Our goal is a crystal with a maximum zone-centre phonon frequency without LO shift of 116 cm⁻¹, within 10 cm⁻¹, chosen from 13 crystals that contain tellurium. The calculations use PBEsol in VASP 6.6.1, and we run them for one candidate at a time. We already know the mean atomic mass of every candidate. It is shown in the table below.

\begin{tabular}{lrr}
\hline
candidate & structure & mean atomic mass (u) \\
\hline
AgAuTe & Cmcm & 144.15 \\
ZnHg3TeSe2S & Amm2 & 123.09 \\
Zn5TeSe3S & Imm2 & 72.35 \\
ZnPb2TeSe2 & I4/mmm & 127.55 \\
Cu3SbTe4 & Pm-3m & 102.85 \\
Cd5Te3Se2 & I-4m2 & 110.28 \\
Mg3ZnTeSe2S & Amm2 & 56.99 \\
ZnTeO4 & F-43m & 42.83 \\
In3AgSb2Te2 & P-4m2 & 118.88 \\
Be2Cd4Te5Se & Pmm2 & 98.72 \\
InAuTe2 & R-3m & 141.75 \\
InTlTe2 & I4/mcm & 143.60 \\
Hg3Te2Se & P3m1 & 155.99 \\
\hline
\end{tabular}

Earlier results for crystals that contain tellurium show that those with a higher mean atomic mass mostly have a lower maximum zone-centre phonon frequency without LO shift. We can use this to guide our choice among the candidates.

First we take Zn5TeSe3S, for which the maximum zone-centre phonon frequency without LO shift is 291 cm⁻¹.

To bring the value down, a crystal with a higher mean atomic mass is needed. Cu3SbTe4, with a mean atomic mass of 102.85 u, gives 209 cm⁻¹.

The last two results define a straight line, and that line meets the target at a mean atomic mass of about 137.44 u. Of the remaining candidates, InAuTe2, with 141.75 u, is the best match. It gives 120 cm⁻¹.

That is within the tolerance, which means we have found the crystal we wanted.